**Search over biaxial strain in the (0001) plane for a given density of Nb2AsC (P6_3/mmc)**

This section determines, by PET-OMat-S calculations in UPET, the biaxial strain in the (0001) plane that brings the density of Nb2AsC (P6_3/mmc) to 7.98 g/cm³ with a tolerance of 0.02 g/cm³. The set of permitted settings is limited to -2.4, -1.2, 0, +1.2 and +2.4 %, and any run must use one of these.

Starting at 0 % yields 7.76 g/cm³.

The value so far is too low. Since stretching a crystal usually lowers its density, the next setting lies on the side this indicates, and -2.4 % gives 7.98 g/cm³. This falls within tolerance, so the search is complete after two runs.